Looking through crystals of space group Immm for a target volume per atom

You wanted to know which of the 17 crystals of space group Immm has a volume per atom of 21.63 Å³, within 0.80 Å³. Since the volume per atom has to be calculated for one candidate at a time, I ran them one after another with PET-OMat-S in UPET 0.3.1. The mean atomic mass was known beforehand for all candidates, and I have listed it in the table below.

```
candidate   mean atomic mass (u)
Y2Se3                         83
V3CN2                         32
K5NaMnCl8                     37
Sc2Al2InN5                    33
Nb2VN3                        46
Ga8Pb3                       107
Al2Se3                        58
Sn3Se2S                       91
Pt2Os                        193
Mg3Zn2S5                      36
GaIn2S3                       66
Sc2GaN3                       34
NiIr2Si6                      68
Zr2HfTi2N5                    53
Zr3Ti4N7                      40
W2MoSi6                       70
Hf2Ta3C5                      96
```

For crystals of space group Immm, earlier results show the mean atomic mass and volume per atom mostly rise together: where the mean atomic mass is higher, the volume per atom is mostly larger as well. That guided the choice.

For Sn3Se2S, the first one I calculated, the result was 26.85 Å³. To bring the value down, the next candidate needed a lower mean atomic mass, so I took Al2Se3 (58 u), which gave 21.85 Å³. That makes this crystal the one being looked for, and the search stops here.